**Screening crystals that contain germanium by volume per atom**

Among 14 crystals that contain germanium, the aim was a volume per atom of 30.179 Å³ to within 0.700 Å³. Each candidate was calculated in turn with r2SCAN in the unnamed code. Below is the mean atomic mass of each candidate, which was known before the search.

| candidate | structure | mean atomic mass (u) |
|---|---|---|
| CoNi3SiGe3 | Pm | 60.1 |
| MoSiGe | I4mm | 65.6 |
| GeO2 | I-42d | 34.9 |
| ZrSiGe2O8 | C2/m | 32.7 |
| YTiGe | P4/nmm | 69.8 |
| WMoSi2Ge2 | P4/mmm | 80.2 |
| GeSn4C3 | P-43m | 72.9 |
| Si2GeSn | P3m1 | 61.9 |
| Pt2Ge | I4/mmm | 154.3 |
| GeSn2Te3Se | Cm | 110.3 |
| MgGeSbN | P3m1 | 58.2 |
| GeSb | Pmna | 97.2 |
| Si3GeC4 | Cm | 25.6 |
| Al4GeSb2Te | I-42m | 69.0 |

For crystals that contain germanium, a higher mean atomic mass had mostly come with a larger volume per atom in earlier results, so the search followed that trend.

For the first candidate, GeO2, the volume per atom came out as 16.010 Å³. The result was below the target, so GeSn2Te3Se came next, at a higher mean atomic mass of 110.3 u. It gave 30.501 Å³. This was the crystal the search had been looking for, found after two runs.